At which pressure does GeSb2Te2Se2 (Imm2) have a lattice parameter c of 11.9454 Å, within 0.0100 Å? The calculations below, done with PET-MAD-S 1.6 in UPET, answer this. We can only run the calculations at 0, 0.5, 1 and 2 GPa.

Starting at 0 GPa gives 12.0232 Å. The value so far is too high. Since pressure usually shortens the lattice parameters, the next run was 0.5 GPa, which gave 11.9418 Å.

This meets the target of 11.9454 Å within the tolerance, and the search stops after two runs. Interpolated between the runs, the value 11.9454 Å falls at about 0.478 GPa.